At which share of Hg replaced by Be does HgTe (zinc blende) have a volume per atom of 35.014 Å³? Tolerance 0.600 Å³. Runs use PET-OMAD-S in UPET. Settings are limited to 0, 25, 75 and 100 %. Other values cannot be run.

Run 1, at 75 %, gives 24.979 Å³. Under the target. A second setting is needed, 100 %. Result is 22.129 Å³. Wrong way. Tried the other side, at 25 %: 30.944 Å³. Closer, still short. Further to 0 %. Result: 34.665 Å³. This is within the tolerance of the target. The search ends.

Table of runs, in order:

```
share replaced (%)  volume per atom (Å³)
75                                24.979
100                               22.129
25                                30.944
0                                 34.665
```